# Screening crystals of space group Imm2 for a target minimum direct gap

The question is which of 12 crystals of space group Imm2 reaches a minimum direct gap of 0.579 eV within 0.050 eV. Calculations with LDA in Quantum ESPRESSO address one candidate at a time. Geometry relaxation was done separately, with PBEsol. The table lists the mean atomic mass of each candidate, known beforehand.

| candidate | mean atomic mass (u) |
|---|---|
| AlIn2SbP2 | 73.39 |
| ScGaInN3 | 45.25 |
| AlGa2N3 | 34.74 |
| YScGaN3 | 40.93 |
| Mg2Hg3Te5 | 128.84 |
| Si2Sn | 58.29 |
| AlGa2Sb3 | 88.62 |
| Al3SbP2 | 44.11 |
| MgZn2O3 | 33.84 |
| YScInN3 | 48.45 |
| YScAlN3 | 33.81 |
| Al2Ga2InSb5 | 91.70 |

Guide for the choice: in earlier results on crystals of space group Imm2, those with a higher mean atomic mass mostly had a smaller minimum direct gap.

1. The search begins with Al3SbP2, which gives 0.631 eV.
2. Above target. ScGaInN3, whose mean atomic mass is higher at 45.25 u, gives 1.427 eV.
3. For ScGaInN3 the result moved the wrong way. This shows that mean atomic mass alone does not determine the outcome. The search continues. A candidate with a higher mean atomic mass should bring the value down. The next one is AlIn2SbP2, whose mean atomic mass is 73.39 u, and it gives 0.224 eV.
4. From a straight line through the last two points, the target corresponds to a mean atomic mass of about 65.09 u. Si2Sn, at 58.29 u, comes nearest among those left and yields 0.582 eV.

This crystal matches the target of 0.579 eV. The search ends after four runs.